**AlGa3In4N8 (Pm): the biaxial strain in the (001) plane that gives a chosen density**

The density of AlGa3In4N8 (Pm) is to be brought to 6.147 g/cm³, within 0.010 g/cm³, by choosing the biaxial strain in the (001) plane. The calculations use VASP 6.6.1 with PBE. Calculations can be done at -2, -1, 0, +1 and +2 % and at no other setting.

Starting at -1 %, the result is 6.222 g/cm³.

It is known that stretching a crystal usually lowers its density. With the current value too high, the search continues at 0 %, which yields 6.148 g/cm³. With this value the target of 6.147 g/cm³ is met, and no further run is needed.